Searching crystals of space group P4mm that contain oxygen for a given minimum direct gap

The question is which of 8 crystals of space group P4mm that contain oxygen reaches a minimum direct gap of 1.73 eV, give or take 0.02 eV. Each candidate gets its own LDA+U calculation in SIESTA.

The table below collects the volume per atom of the candidates, as found in earlier calculations.

| candidate | volume per atom (Å³) |
|---|---|
| ZrTiPb2O6 | 13.124 |
| CaHfPb2O6 | 14.302 |
| Ti2SnPb3O9 | 12.606 |
| CaZrPb2O6 | 14.520 |
| HfTi2Pb3O9 | 12.608 |
| ZrTi2Pb3O9 | 12.739 |
| HfTiPb2O6 | 12.898 |
| CaTiPb2O6 | 13.420 |

So to pick the next candidate, we lean on what earlier results show for crystals of space group P4mm that contain oxygen: those with a larger volume per atom mostly have a smaller minimum direct gap. First up is HfTi2Pb3O9: 2.06 eV. Since the result is above the target, we pick CaHfPb2O6 with its larger volume per atom of 14.302 Å³. That gives 1.74 eV. This crystal fits, and the search ends after two runs.